At which biaxial strain in the (0001) plane does the band gap of ScAlO3 (R3c) come to 4.59 eV, within 0.02 eV? Calculations with PBE in CP2K 2026.2 answer this. The geometries come from an earlier relaxation with PBEsol. The data set covers -1.6, -0.8, 0, +0.8 and +1.6 % and no intermediate settings.

The search opens with a run at 0 %, which gives 4.76 eV. One run cannot show the direction, and this one came out too high. The next run, at +0.8 %, gives 4.66 eV. The last two runs, joined by a straight line, point to about +1.36 %. The nearest setting available is +1.6 %, and it gives 4.55 eV. Between +0.8 % and +1.6 %, two neighbouring settings, the results bracket 4.59 eV, but neither is within the tolerance. +1.6 % is the nearer of the pair and gives 4.55 eV. Drawing a straight line between the two results suggests that the target would be reached at about +1.31 %.